The question addressed here is which of 11 crystals of three elements reaches a formation energy of -0.813 eV/atom, with a tolerance of 0.080 eV/atom. It is answered by calculating the formation energy with SevenNet-l3i5 in SevenNet, candidate by candidate.

The values of the mean atomic mass, known beforehand for all candidates, are given in the table below.

```
candidate,structure,mean atomic mass (u)
GaInP2,P3m1,62
EuSiN2,P3m1,52
CdTiO3,R3c,42
K2ReCl6,Fm-3m,53
Mg2TeSe,P4/mmm,64
LiInO2,P4/mmm,38
CdCoSb4,P2_1/c,110
MgZn5O6,P31m,37
NaInSe,P4/mmm,72
TiSi2O6,C222,22
Sc3InN4,C2/c,38
```

Earlier results for crystals of three elements show that those with a higher mean atomic mass mostly have a higher formation energy. This trend guides the choice of the next candidate. The initial calculation, for K2ReCl6, returns -1.325 eV/atom. With the value too low, Mg2TeSe is chosen next for its higher mean atomic mass of 64 u. The calculation returns -0.961 eV/atom. From the last two results, a linear estimate suggests a mean atomic mass of about 68 u. The nearest candidate still available is NaInSe, with a mean atomic mass of 72 u. It returns -0.475 eV/atom. After three runs, the search is closed without a result. The rule used to select candidates, taken together with the values already computed, places the required mean atomic mass between 64 u and 72 u. No untried candidate lies in this range. Of the crystals examined, Mg2TeSe came nearest, with -0.961 eV/atom.